Using VASP and r2SCAN+rVV10, we sought the pressure at which the volume per atom of NbRu3 (Cu3Au type) comes to 14.005 Å³, with a tolerance of 0.020 Å³. The possible settings are 0, 2.5, 5, 7.5 and 10 GPa, and no others.

The run at 0 GPa comes first and gives 14.446 Å³. With the value too high and given that pressure lowers the volume per atom, the search continues at 2.5 GPa: 14.326 Å³. From a straight line through the last two runs, the estimate is 9.2 GPa. The run at 10 GPa, nearest to it, gives 13.997 Å³. That is within tolerance, so no further run is needed. The search took three runs.